Finding the thickness of a film with (110) faces that gives a target mean nearest-neighbour distance for Ti3Pd5 (P4/mmm)

The aim is the thickness of a film with (110) faces at which Ti3Pd5 (P4/mmm) has a mean nearest-neighbour distance of 2.549 Å (tolerance 0.004 Å). Runs were done with PBE in the unnamed code. Only 4.7, 7, 9.3 and 11.7 Å can be run, and nothing in between.

First run, at 11.7 Å: 2.624 Å. Result of the first run is too high, and it was taken at the outermost setting. The search therefore continues on the only side left, with 7 Å, giving 2.611 Å.

Right direction, too short. Going further, to 4.7 Å, gives 2.549 Å. The target was 2.549 Å, and this result is within the tolerance, which ends the search.